Calculations with r2SCAN in VASP 6.6.1 are used to find at which thickness of a film with (100) faces the mean nearest-neighbour distance of GeO2 (rutile) comes to 1.8550 Å, within 0.0020 Å. Runs could be performed at 4.4, 6.6, 8.9 and 11.1 Å and at no other settings.

At 8.9 Å, the first run yields 1.8479 Å.

This is too low, and one run does not show which way to go, so a second run is made at 6.6 Å. It gives 1.8408 Å.

The direction was wrong. On the other side, at 11.1 Å, the value is 1.8546 Å.

That result is within the tolerance, and no further runs were needed.